Target: a mean nearest-neighbour distance of 1.90 Å, with a tolerance of 0.03 Å. Candidates: 12 crystals of space group I4/mmm. Each is calculated in turn with MACE-MPA-0 in MACE. Here are the candidates with their known mean atomic masses:

```
candidate      mean atomic mass (u)
Ti2N2O                        27.95
Ta3Nb4N7                      72.32
Rb2PtH4                       52.86
ZrPt8                        183.54
In2Pd                        112.02
LaNi2Ge2                      80.31
Y4Sb2O                        87.88
Pb3Te2S                      151.48
Ba2CaGe4PbO12                 50.22
MoGe2                         80.40
VCo3                          56.94
K4I2O                         60.88
```

The choice is guided by earlier results for crystals of space group I4/mmm, where a higher mean atomic mass mostly went along with a larger mean nearest-neighbour distance.

We start with K4I2O. Its mean nearest-neighbour distance comes out as 2.89 Å. That result is too high, so a crystal with a lower mean atomic mass comes next: Ti2N2O, whose mean atomic mass is 27.95 u. It gives 1.90 Å. This is the crystal we were looking for, so the search ends here.